At which biaxial strain in the (0001) plane does the density of GaAlN2 (P3m1) reach 4.491 g/cm³, within 0.010 g/cm³? This was determined by PET-OMat-S calculations in UPET 0.3.1. The setting may take the values -2, -1, 0, +1 and +2 % and no others.

A first calculation at +1 % gives a value of 4.557 g/cm³. So far the value is too high. It is known that stretching a crystal usually lowers its density. The search therefore continues with +2 %, and the result is 4.489 g/cm³. This result is close enough to the target, within the stated tolerance, and the search ends at this point. If the results are interpolated, the exact value of 4.491 g/cm³ is expected at about +1.97 %.